At what pressure does the volume per atom of Hg2TeO3 (Pma2) come to 18.67 Å³, within 0.09 Å³? This is answered by calculations with r2SCAN+D3(BJ), carried out in VASP. The settings covered by the runs are 0, 0.5, 1, 1.5 and 2 GPa. No other settings can be checked with this data.

Starting at 0.5 GPa, the calculation gives 19.16 Å³. The current value is too high, and pressure lowers the volume per atom. The search therefore moves to 1.5 GPa, which gives 18.31 Å³.

A straight line through the last two runs reaches the target at about 1.08 GPa. The nearest available setting is 1 GPa, which gives 18.72 Å³. The result is within the tolerance, so the search stops here.